**Tuning the volume per atom of Ni2Pt2SiGe3 (Pm) by biaxial strain in the (001) plane**

Using VASP with PBEsol, the search determines the biaxial strain in the (001) plane at which the volume per atom of Ni2Pt2SiGe3 (Pm) equals 14.25 Å³, within a tolerance of 0.02 Å³. Calculations are limited to a fixed set of settings, namely -2, -1, 0, +1 and +2 %.

Starting at 0 %, the workflow obtains 14.36 Å³. It is known that stretching a crystal usually gives it more volume. With the value so far too high, the workflow continues on the side this indicates and calculates −1 %, which yields 14.25 Å³. Since the result falls inside the tolerance, the search is complete after two runs.